At what share of S replaced by Te does the lattice parameter a of Mg2HgSeS2 (P3m1) reach 4.18 Å, within 0.02 Å? We answer this with PBEsol calculations in VASP. We can carry out calculations at 0, 12.5, 50, 87.5 and 100 %, and at no other settings.

Starting at 100 %, we obtain 4.49 Å. Starting from an extreme setting gave a value above the target. That leaves only the settings on one side, and 50 % comes next, at 4.30 Å. A straight line through the last two runs reaches the target at about 18 %. The nearest available setting is 12.5 %, which gives 4.17 Å. That meets the tolerance, and the search finishes after three runs.